We look for a crystal among 10 crystals that contain nitrogen whose band gap is 2.486 eV, to within 0.200 eV. Each candidate is calculated in turn with r2SCAN, using GPAW. Structural relaxation had been done separately, with PBE, prior to the calculations reported here. To guide the choice, the table below gives the known mean atomic mass of every candidate.

```
candidate         mean atomic mass (u)
In3AsPN (P3m1)                      77
Hf4CN3 (C2/m)                       96
LiPN2 (I-42d)                       16
B5P3N2 (Imm2)                       17
ScBN2 (P3m1)                        21
AlGa5N6 (P31m)                      38
Si3N4 (I-43d)                       20
ZnSiN2 (P3m1)                       30
ZrSi2GeN4O2 (P1)                    31
ScIn3N4 (P-43m)                     56
```

The choice of candidates is guided by earlier results for crystals that contain nitrogen, in which a higher mean atomic mass mostly came with a smaller band gap.

We start with ScIn3N4, which gives 1.324 eV.

The result lies below the target. We therefore move to a lower mean atomic mass and calculate AlGa5N6 (38 u), which yields 2.663 eV.

This crystal therefore meets the requirement, which completes the search.